### Selecting one of the crystals of space group R-3m that contain silver by its bulk modulus

This section looks for a bulk modulus of 102.43 GPa among 17 crystals of space group R-3m that contain silver, with a tolerance of 6.00 GPa. Calculations use MACE-MPA-0 in MACE and are done one by one. The following table gives the formation energy of every candidate. The values come from earlier calculations.

\begin{tabular}{lr}
\hline
candidate & formation energy (eV/atom) \\
\hline
NaAg7O4 & -0.333 \\
CuAg3O2 & -0.270 \\
Ni3Ag2 & 0.217 \\
Cu3AgO2 & -0.437 \\
Y4GaAgHg2 & -0.490 \\
Mg2ZnAg3 & -0.145 \\
Al2NiAg & -0.208 \\
NiAg & 0.287 \\
AgMo & 0.544 \\
Ta2Co3Ag & 0.150 \\
La2AgAu4Sn & -0.670 \\
AgW3 & 0.474 \\
Co4Ag3Pd & 0.370 \\
Co2Ag3 & 0.383 \\
LiInAg6O4 & -0.409 \\
La2AgAu4Pb & -0.633 \\
Sc4Cu3AgO8 & -2.467 \\
\hline
\end{tabular}

Among crystals of space group R-3m that contain silver, earlier results link a higher formation energy to a higher bulk modulus in most cases. We use this to choose.

We start with La2AgAu4Sn, which gives 69.15 GPa. The value is below the target, so we pick a higher formation energy. Al2NiAg has -0.208 eV/atom and gives 100.83 GPa. This crystal is the one that was looked for.